The biaxial strain in the (100) plane at which the minimum direct gap of Bi2SeO2 (I4/mmm) equals 2.2 eV, to within 0.1 eV, is found by calculations in the unnamed plane-wave code with HSE06. Runs can be carried out at 0, +1, +2 and +3 % and at no other setting.

At +1 %, the first run yields 2.0 eV. The value is too low, and the direction is not yet known. A second run at +2 % gives 1.9 eV. The step was in the wrong direction. At 0 %, on the other side, the value is 2.2 eV. The deviation from the target 2.2 eV is within the tolerance. The search ends here.